Calculations with r2SCAN+D3(BJ) in VASP are used to find the share of Sn replaced by Ti at which the density of SnS2 (CdI2 type) comes to 3.475 g/cm³, within 0.080 g/cm³. The available runs cover 0, 33.3, 66.7 and 100 % and nothing in between.

Starting from 33.3 %, the calculation gives 4.008 g/cm³. To see which way the value moves after a first result that is too high, we add a run at 0 % and obtain 4.406 g/cm³.

A linear estimate based on the last two runs lands at about 78 %, so the next run uses 66.7 %, the nearest available setting. It gives 3.653 g/cm³. The value moved toward the target without reaching it. Going further on, to 100 %, gives 3.261 g/cm³. Between 66.7 % and 100 %, neighbours among the available settings, the results bracket the target of 3.475 g/cm³ without either landing inside the tolerance. 66.7 % comes closest, at 3.653 g/cm³. Linear interpolation places the target at about 82 %.

Listed below, in order of execution, are the runs that the text has just walked through.

```
share replaced (%)  density (g/cm³)
33.3                          4.008
0                             4.406
66.7                          3.653
100                           3.261
```